We look for a crystal among 8 films that contain sulfur whose electron affinity is 4.84 eV, to within 0.02 eV. Each candidate is calculated separately with PBE+D3, using SIESTA. All structures come from a preceding relaxation carried out with PBE.

Previous calculations provide the band gap of all candidates, and we summarise them in the table that follows.

```
candidate	crystal structure	film	band gap (eV)
Cd3TeSeS(010)	Imm2	8.8 Å	1.33
Au2S3(010)	Fdd2	7.2 Å	0.42
ZnHgTeS(11-20)	R3m	6.5 Å	1.44
Zn4CdSe4S(100)	Imm2	8.2 Å	2.05
Si2SO3(001)	–	7 Å, S at the surface	2.95
ZnCdHgS3(010)	Cm	4.1 Å	2.24
AlGa3S6(010)	Cm	3.7 Å	1.38
Zn2TeS(11-20)	R3m	6.2 Å	2.20
```

The choice is guided by earlier results for films that contain sulfur. In those, crystals with a larger band gap mostly show a smaller electron affinity.

We begin with Si2SO3(001). Result: 3.88 eV.

The value falls short of the target. A candidate with a smaller band gap is AlGa3S6(010) (1.38 eV), and its result is 4.07 eV.

We are below the target and go to a smaller band gap: the calculation for Au2S3(010), with a band gap of 0.42 eV, yields 4.84 eV.

This crystal is therefore the one we were looking for, and the search ends after three runs.